### Finding a crystal with a set transverse speed of sound among crystals of space group P-4m2

To find which of 15 crystals of space group P-4m2 reaches a transverse speed of sound of 1.099 km/s within 0.070 km/s, we ran SevenNet-0 calculations in SevenNet 0.13.0, one candidate at a time.

For each candidate, the mean atomic mass was known beforehand:

| candidate | mean atomic mass (u) |
|---|---|
| SiGe3 | 61 |
| MgCdS2 | 50 |
| Al2Ga4As3P3 | 54 |
| In2SbAs | 107 |
| MgCdSe2 | 74 |
| CuBiTe2 | 132 |
| MgCdO2 | 42 |
| MgCdTe2 | 98 |
| Nb5Pt2Mo | 119 |
| NbCo3Rh3W | 95 |
| MoSiC2 | 37 |
| Zn2SO | 45 |
| CuSbTe2 | 110 |
| Hg2SeS | 128 |
| Ni2CuAg3Sn2 | 93 |

Earlier results had shown that, for crystals of space group P-4m2, the mean atomic mass and transverse speed of sound mostly move in opposite directions, a higher mean atomic mass going with a lower transverse speed of sound. This informed the choice. For Al2Ga4As3P3, the first candidate, the result was 2.798 km/s. Since the result was too high, we chose CuBiTe2, with a higher mean atomic mass (132 u). Its result was 0.836 km/s. Following a straight line through the last two points, we aimed for a mean atomic mass of about 122 u. The nearest remaining crystal, Nb5Pt2Mo at 119 u, gave 1.987 km/s. A linear estimate gave about 129 u for the mean atomic mass. The closest candidate left was Hg2SeS, with 128 u, and it came out at 1.139 km/s. That matched the target of 1.099 km/s, and no further crystals were checked.